This search concerns ZrO2 (P4_2/nmc): which strain along [100] under uniaxial stress gives a uniaxial stress of 3.99 GPa, within 0.40 GPa? Each run is a PET-OMAD-S calculation in UPET. The settings available for the runs are -1.6, -0.8, +0.8 and +1.6 %, and no others.

At −1.6 %, the first result is −4.00 GPa. Because more stretching needs more tensile stress and the current value is too low, the next setting to try is −0.8 %. This yields −1.99 GPa. Following a straight line through the two latest results, the target should lie near +1.58 %. The run at +1.6 %, the nearest setting, gives 3.77 GPa. That is within the tolerance, and the search ends after three runs.